Finding the biaxial strain in its plane at which InTe (single layer) reaches a given ionisation energy

We wish to determine the biaxial strain in its plane for which InTe (single layer) has an ionisation energy of 5.387 eV, allowing a tolerance of 0.006 eV. Each trial is a calculation with PBE, carried out in GPAW. Runs may be carried out at -1, 0, +1 and +2 %, and at no other settings.

We begin at 0 %, which yields 5.425 eV. This is too high. With a single run the direction is not yet known, so a second run is made at +1 %. It gives 5.387 eV. This value is close enough to 5.387 eV, and the search is complete after two runs.